Finding the pressure at which TaNbO5 (Immm) reaches a chosen volume per atom

We wish to determine the pressure that brings the volume per atom of TaNbO5 (Immm) to 14.119 Å³, to within 0.020 Å³. The calculations are made in MACE 0.3.16 with MACE-MPA-0. Only the settings 0, 1.5, 3 and 4.5 GPa are available for the calculations.

The first run, at 0 GPa, gives 14.341 Å³.

The current value is too high. From physics we expect the following: pressure lowers the volume per atom. Following this, we continue with 3 GPa and obtain 14.132 Å³.

The value agrees with the target of 14.119 Å³ within the tolerance, which concludes the search after two runs.